Searching crystals of space group Cm for a chosen band gap

We search 12 crystals of space group Cm for a band gap of 1.050 eV, within 0.100 eV, calculating one candidate at a time with r2SCAN+D3(BJ)-ATM in the unnamed plane-wave code. All structures here are relaxed beforehand with r2SCAN.

We already know the mean atomic mass of every candidate, as the table shows.

```
candidate    mean atomic mass (u)
Ga2SiGeO7                    32.0
AlInBAs3                     62.9
In2SiGeO7                    40.2
Ta2O5                        63.1
GaB5Sb3As3                   59.5
Nb4As3P                      78.4
In4As2PN                     81.8
AlGaIn2P4                    56.3
Nb2O5                        38.0
Zn4Cd2Te3S3                  80.4
Al2SiGeO7                    24.2
Ga6Sb4AsP                    84.3
```

Among crystals of space group Cm, a higher mean atomic mass mostly goes with a smaller band gap, according to earlier results. This guides our next pick.

We begin the search with In2SiGeO7 and obtain 3.187 eV. That is too high, so we turn to a crystal with a higher mean atomic mass: Ta2O5, with 63.1 u. It gives 3.603 eV. The result for Ta2O5 moves away from the target, against the rule of thumb, so the mean atomic mass does not decide everything. Since the value lies above the target, we move to a higher mean atomic mass and take Ga6Sb4AsP, at 84.3 u. It yields 0.437 eV. We fit a straight line to the last two results and read off a mean atomic mass of about 80.2 u. Next is Zn4Cd2Te3S3, whose mean atomic mass of 80.4 u is closest. It gives 1.007 eV. This crystal meets the requirement, and we end the search.